At which share of F replaced by H does the band gap of CaF2 (fluorite) reach 4.5 eV, within 0.1 eV? This question is answered by calculations with PBEsol in GPAW. Runs are available at 0, 37.5, 50, 87.5 and 100 % and at no other settings.

Starting at 87.5 %, the value comes out as 0.9 eV.
This lies below the target. A second run at 50 % is needed to establish the direction, and it gives 4.5 eV.
This result lies within the tolerance of the target, and the search ends here.